# Target lattice parameter c for Lu2Ge2O5 (P-3m1) through adjustment of the pressure

We want to find the pressure at which Lu2Ge2O5 (P-3m1) has a lattice parameter c of 12.2161 Å, give or take 0.0700 Å. The runs use PBE in VASP. The choice is limited to 0, 2, 4 and 8 GPa. Runs at other settings are not possible.

A first run at 0 GPa yields 13.6599 Å.
The result so far is too high, and pressure usually shortens the lattice parameters. On that basis the search continues with 4 GPa, which returns 12.5162 Å.
We need to go further in the same direction, and 8 GPa gives 12.1781 Å.
With this result inside the tolerance, the search is complete. It took three runs in total.
For reference, interpolating between runs gives about 7.55 GPa as the setting for exactly 12.2161 Å.